We have been determining, by calculation with r2SCAN in VASP, which share of K replaced by Na gives KInTe2 (I4/mcm) a volume per atom of 33.7 Å³ to within 0.2 Å³. Our runs are restricted to 0, 25, 50, 75 and 100 %, which means any answer must come from among these points.

Our starting point was 0 %, where the calculation gave 35.2 Å³. Since the first result was too high and had come from a setting at the edge of the range, every remaining candidate lay on a single side of it. The search moved to 25 %, and this run gave 34.4 Å³.

A linear estimate from the latest two points places the target at roughly 47 %, and the run at the nearest setting, 50 %, returned 33.6 Å³. The result matches the target of 33.7 Å³ within the tolerance, and with three runs made the search was finished.